Adjustment of biaxial strain in the (0001) plane to reach a set volume per atom for ZrTiNb2N4 (R3m)

The aim was to find the biaxial strain in the (0001) plane at which the volume per atom of ZrTiNb2N4 (R3m) reached 10.770 Å³, within 0.020 Å³. This was determined by calculations with PET-OMat-S in UPET 0.3.1. At no setting other than -2, -1, 0, +1 and +2 % was a run possible.

The first run, at 0 %, gave 10.966 Å³. −1 % was tried next and gave 10.875 Å³. It had been chosen because the value was too high and because stretching a crystal usually gives it more volume. A straight line through the last two runs reached the target at about −2.2 %. The nearest available setting, −2 %, gave 10.782 Å³. The target of 10.770 Å³ was thereby met within the tolerance, and the search ended after three runs.